**Which of the films with (11-20) faces that contain phosphorus reaches a chosen electron affinity**

We look among 9 films with (11-20) faces that contain phosphorus for one whose electron affinity equals 5.27 eV to within 0.05 eV. Each candidate in turn receives an LDA calculation in the unnamed plane-wave code. Previous calculations provide the band gap of all candidates, and the following table summarizes them.

| candidate | crystal structure | film | band gap (eV) |
|---|---|---|---|
| GaAlP2(11-20) | P3m1 | 9.6 Å | 1.6 |
| Ga5AsP2N2(11-20) | R3m | 5.4 Å | 0.7 |
| Al2Ga2As3P(11-20) | R3m | 5.9 Å | 0.2 |
| Ga2AsP(11-20) | R3m | 3.9 Å | 1.6 |
| Al2GaP3(11-20) | P3m1 | 5.8 Å | 0.4 |
| BP(11-20) | wurtzite | 9.5 Å | 1.1 |
| In3AsP2(11-20) | P3m1 | 4.2 Å | 1.6 |
| InCuPI(11-20) | R3m | 6.2 Å | 0.7 |
| Ga3AsP2(11-20) | P3m1 | 5.8 Å | 0.2 |

The choice of the next candidate follows a trend seen in earlier results for films with (11-20) faces that contain phosphorus: a larger band gap mostly comes with a smaller electron affinity.

1. A first calculation, for Ga2AsP(11-20), returns 3.97 eV.
2. We are below the target and move to Al2Ga2As3P(11-20), whose band gap of 0.2 eV is smaller. This gives 5.25 eV.

This is the crystal the search looks for, and the search ends after two runs.